# Dependence of the volume per atom of AlInO3 (R3m) on biaxial strain in the (0001) plane

The question addressed was at what biaxial strain in the (0001) plane the volume per atom of AlInO3 (R3m) would be 10.80 Å³, with a tolerance of 0.01 Å³. It was answered by a series of PBEsol calculations in VASP 6.6.1. No settings other than -1.5, -1, -0.5 and 0 % could be used for the runs.

A first calculation was carried out at −1.5 % and gave 10.73 Å³. The current value was too low, and because stretching a crystal usually gives it more volume, the search turned to the side this implied. At −0.5 % the result was 10.86 Å³. The last two results, joined by a straight line, pointed to roughly −0.96 %. Since −1 % was the nearest available setting, the run was made there, giving 10.80 Å³. As this was within the tolerance, the search stopped at that point.